### Na2Nb3S6 (R32): strain along [0001] under uniaxial stress required for a given volume per atom

Task: find the strain along [0001] under uniaxial stress at which the volume per atom of Na2Nb3S6 (R32) reaches 18.837 Å³, within 0.020 Å³. Calculations use PBEsol in VASP 6.6.1. Calculations are restricted to the settings -1, 0, +1 and +2 %.

A first run at 0 % gives a value of 18.979 Å³.

The result so far is too high, and stretching a crystal usually gives it more volume. On that basis the search continues with −1 %, which returns 18.848 Å³. That meets the target of 18.837 Å³ within the set tolerance, so no further runs are needed.